# SnO2 (rutile): setting the electron affinity with the thickness of a film with (100) faces

Using r2SCAN in the unnamed plane-wave code, we look for the thickness of a film with (100) faces that brings the electron affinity of SnO2 (rutile) to 6.208 eV, with a tolerance of 0.010 eV. The available settings are limited to 7.2, 9.7, 12.1 and 14.5 Å.

We start at 12.1 Å and get 6.283 eV.

Since the value is too high and one run shows no direction, we add a run at 9.7 Å. It comes out at 6.212 eV. The result falls within the tolerance, so the search is finished after two runs.